At which pressure does the density of AlIn2As2P (Cm) reach 4.894 g/cm³, within 0.030 g/cm³? PBE calculations in GPAW are used to find out. Runs are available only at 0, 2, 4 and 8 GPa.

Run 1 at 0 GPa: 4.615 g/cm³.

Because pressure raises the density, a value that is too low calls for a move toward 2 GPa. That run gives 4.763 g/cm³.

From the last two runs, a straight line places the target at roughly 3.8 GPa, so the nearest available setting, 4 GPa, is run next and gives 4.897 g/cm³.

The value falls inside the tolerance, and the search ends here.